Screening of crystals of space group Imm2 by minimum direct gap

The task is to find a crystal with a minimum direct gap of 1.2 eV, within 0.1 eV, among 10 crystals of space group Imm2. Calculations run one by one with r2SCAN in VASP. The crystal structures were relaxed beforehand with PBE.

The table lists the mean atomic mass of all candidates, known beforehand.

```
candidate,mean atomic mass (u)
YSc2In2N5,47.8
Al2GaSb3,81.5
AlGa2In2Sb5,100.5
SrAl2SnO6,35.6
BaHfAl2O6,46.6
Zn3TeSeS,72.5
GaIn2P3,65.4
AlGa2AsP2,50.5
Cd3Te2Se,111.9
Al6InAs6P,54.1
```

Among crystals of space group Imm2, a higher mean atomic mass mostly goes with a smaller minimum direct gap. This is known from earlier results. The search uses it to pick candidates.

SrAl2SnO6 is calculated first. It gives 1.8 eV. That is too high. Next comes a crystal with a higher mean atomic mass: AlGa2AsP2, at 50.5 u. It gives 2.0 eV. AlGa2AsP2 went the wrong way. So the mean atomic mass alone does not decide the result. The search continues. Since the value is above the target, a candidate with a higher mean atomic mass follows: GaIn2P3, at 65.4 u. Result: 1.1 eV. This is the crystal the search was for. The search ends.